Finding the share of In replaced by Ga that gives In5Sb3P2 (Imm2) a chosen density

For In5Sb3P2 (Imm2), the question is which share of In replaced by Ga gives a density of 5.366 g/cm³, with a tolerance of 0.008 g/cm³. The runs use PET-MAD-S 1.6 in UPET. Calculations are available only at 0, 20, 60, 80 and 100 %.

A first run at 80 % yields 5.194 g/cm³. The result lies below the target. Since one run cannot show the direction, a second one is made at 100 %. It yields 5.137 g/cm³.

On a straight line through the last two runs, the target falls at roughly 20 %. The next run is therefore at 20 %, which gives 5.344 g/cm³. The last step went the right way but not far enough, so the next run is at 0 %, further on. It gives 5.382 g/cm³. The settings 0 % and 20 % are neighbours, and the target of 5.366 g/cm³ lies between their results, yet neither result falls within the tolerance. The closer of the two is 0 %, with 5.382 g/cm³. A straight line between the two results would reach the target at about 8 %.